We searched for the strain along [100] under uniaxial stress that brings the band gap of Ge4TeSe2S (Pm) to 0.912 eV within 0.001 eV, calculating each setting with r2SCAN+rVV10 in VASP. Calculations are available only at -1.5, -0.75, 0, +0.75 and +1.5 %, so the answer is limited to these settings.

The first run, at 0 %, gives 0.865 eV.

As the result is too low and the direction is not yet known, a second run at -0.75 % followed, giving 0.819 eV.

The last two runs, joined by a straight line, suggest roughly +0.77 %, and the nearest setting we could use, +0.75 %, yields 0.911 eV.

The target, 0.912 eV, is thus reached within the tolerance after three runs, and the search ends.